Target effective electron mass in crystals of space group I-42m: candidate search

The question is which of 9 crystals of space group I-42m reaches an effective electron mass of 0.09 mₑ within 0.01 mₑ. Calculations with TASK in GPAW address one candidate at a time. Before these calculations, all structures had been relaxed with r2SCAN. Earlier calculations give the following values of band gap for the candidates.

| candidate | band gap (eV) |
|---|---|
| Ga2CdGeAs4 | 0.9 |
| Mg2InAgS4 | 3.2 |
| MgAg2SnSe4 | 1.1 |
| NaGa2CuTe4 | 0.6 |
| Ga2CdSiAs4 | 1.3 |
| In2CdSnAs4 | 0.5 |
| In2CdSnP4 | 1.5 |
| Ga2CdSnAs4 | 0.7 |
| LiMg2InS4 | 4.4 |

Earlier results for crystals of space group I-42m show that those with a larger band gap mostly have a larger effective electron mass. This guides the choice of candidates. Starting with Mg2InAgS4, the calculation gives 0.32 mₑ. Too high. Next is Ga2CdSiAs4, with the smaller band gap of 1.3 eV, giving 0.09 mₑ. Ga2CdSiAs4 meets the target of 0.09 mₑ with 0.09 mₑ, after two runs.